The question is which of 17 crystals of two elements has a maximum zone-centre phonon frequency without LO shift of 154.4 cm⁻¹, within 20.0 cm⁻¹. The maximum zone-centre phonon frequency without LO shift is calculated with PBEsol in GPAW, one candidate at a time.

Earlier calculations provide the volume per atom of all candidates, as summarized below.

```
candidate    structure  volume per atom (Å³)
FePd         CsCl type                13.578
Ge3As4           I-43d                22.097
LaGe3       Cu3Au type                20.973
NiPt            P4/mmm                12.769
NbW3             Fm-3m                16.036
Zn2Cd           P6/mmm                16.820
FePd         NiAs type                13.339
CuCl       zinc blende                18.731
MgTe       zinc blende                33.317
HfPb         CsCl type                22.615
AlIr         CsCl type                13.407
B6P               R-3m                 8.658
NaBi            P4/mmm                27.799
AlSb         rock salt                23.031
NiF2            rutile                10.905
NbRu         CsCl type                15.429
InN           wurtzite                15.411
```

Among crystals of two elements, a larger volume per atom mostly goes with a lower maximum zone-centre phonon frequency without LO shift, according to earlier results. The search uses this trend to pick the next candidate.

AlIr comes first and gives 294.1 cm⁻¹. This is too high, so a crystal with a larger volume per atom is next: Zn2Cd, with 16.820 Å³. It gives 191.1 cm⁻¹. A linear estimate from the last two results places the target near a volume per atom of 18.036 Å³. The closest remaining candidate is CuCl (18.731 Å³), which yields 172.7 cm⁻¹. With this result the crystal sought is found, and no further candidates are examined.